**Finding the share of As replaced by Sb that gives BAs (zinc blende) the wanted lattice parameter a**

Which share of As replaced by Sb gives BAs (zinc blende) a lattice parameter a of 5.043 Å, within 0.020 Å? Calculations with PBEsol in CP2K 2026.2 settle this. We can run the calculations only at 0, 25, 50, 75 and 100 %.

The first run, at 0 %, gives 4.796 Å. We begin at the edge of the range and get a value that is too low. This leaves one direction open, so we continue with 25 % and obtain 4.919 Å. Fitting a straight line to the last two runs puts the target near 50 %. We take 50 %, the closest setting, which yields 5.038 Å. That is within the tolerance, so no further runs are needed.